Finding the biaxial strain in its plane that gives Ga5InTe6 (single layer) a chosen film height

The biaxial strain in its plane is adjusted until the film height of Ga5InTe6 (single layer) lies within 0.010 Å of 5.569 Å. Each run uses PBEsol as implemented in GPAW 26.7.0. Runs could be carried out at -2.4, -1.2, 0, +1.2 and +2.4 % and at no other setting.

The search begins at -2.4 %, which gives 5.743 Å. The first run was made at an extreme setting. Its result was too high. This left only the settings on one side as candidates. The next choice was -1.2 %, which gave 5.673 Å. The target has not yet been reached in this direction. Continuing to 0 % gives 5.605 Å. The result moved toward the target without reaching it. A run further along, at +1.2 %, gives 5.537 Å. The target of 5.569 Å is not reached within the tolerance by any available setting. It lies between the results for 0 % and +1.2 %, which are neighbours in the range. The result for +1.2 % is nearer, at 5.537 Å. A linear estimate puts the target at about +0.6 %.